The target is a minimum optical phonon frequency of 125.9 cm⁻¹ for BaTiO3 (R3m), with a tolerance of 2.0 cm⁻¹. The biaxial strain in the (0001) plane is varied, and each setting is calculated with PBE in VASP. Only the values 0, +1, +2 and +3 % can be sampled in the calculations.

A first run at 0 % yields 157.3 cm⁻¹. Run one used the outermost setting, and the value came out too high. The remaining settings are all on one side. The search moved to +1 %. This run gave 146.4 cm⁻¹. A linear estimate from the last two runs puts the target near +2.9 %. The closest setting is +3 %. It gives 124.7 cm⁻¹. The value is within the tolerance. No further runs are needed. The search took three runs.

The runs are collected in the table that follows, in the order they were carried out.

```
strain (%)  min. optical phonon at Γ (cm⁻¹)
0                                     157.3
1                                     146.4
3                                     124.7
```